**Control of the mean nearest-neighbour distance of NbP (I4_1md) by biaxial strain in the (100) plane**

The question was at which biaxial strain in the (100) plane the mean nearest-neighbour distance of NbP (I4_1md) comes to 2.5512 Å, within 0.0010 Å. We answered it with PBE calculations in CP2K 2026.2. The accessible settings are restricted to -0.75, 0, +0.75 and +1.5 %.

We started at 0 % and obtained 2.5432 Å.

So far the result is too low. It is known that stretching a crystal usually moves its atoms apart. The search therefore moves to +0.75 %. There the value is 2.5518 Å.

This run, at +0.75 %, gave 2.5518 Å and met the target. In total, the search took two runs.